## Searching crystals that contain carbon for a crystal of given band gap

Among 10 crystals that contain carbon, find one with a band gap of 3.7 eV (tolerance 0.2 eV). Calculations: G0W0@PBE in VASP, one candidate per run. Relaxation was done separately, with PBEsol. The table gives the mean atomic mass, known beforehand for all candidates.

```
candidate	mean atomic mass (u)
SnC3O8 (C2)	23.56
CO2 (C2/c)	14.67
AlInCO (P6_3mc)	42.45
GeC5 (P3m1)	22.11
Fe3RuC4 (R3)	39.58
CuBiC2O6 (R-3)	39.25
CdSiCS (P3m1)	46.14
SiC (Amm2)	20.05
CaScGaC2 (P-4m2)	35.76
CaC2 (I4/mmm)	21.37
```

Going by past results for crystals that contain carbon, those with a higher mean atomic mass mostly show a smaller band gap, and the candidate is chosen accordingly.

First candidate CO2, result 9.9 eV. Above the target. A higher mean atomic mass is tried with AlInCO (42.45 u), which gives 1.1 eV. By a linear estimate the target needs a mean atomic mass of about 34.24 u. I ran CaScGaC2 (35.76 u), the nearest remaining, and got 1.2 eV. As the value fell short of the target, SnC3O8, whose mean atomic mass is lower at 23.56 u, was calculated next and gave 5.3 eV. Short answer: no hit. If the results so far and the search rule hold, the wanted crystal should have its mean atomic mass between 23.56 u and 35.76 u, and the untried candidates all lie outside that range. Closest result: SnC3O8 with 5.3 eV.